The density of Ni2PdPtSi4 (Pm) as a function of biaxial strain in the (001) plane

The question is at which biaxial strain in the (001) plane the density of Ni2PdPtSi4 (Pm) reaches 8.34 g/cm³, within 0.02 g/cm³. Calculations with r2SCAN in VASP answer it. Calculations are available only at -1.2, 0, +1.2 and +2.4 %, so the answer must be chosen from these settings.

Starting at 0 % gives 8.23 g/cm³. Because stretching a crystal usually lowers its density, a value that is too low calls for a move to -1.2 %. That setting gives 8.33 g/cm³. The target of 8.34 g/cm³ is thereby reached within the tolerance, after two runs in total.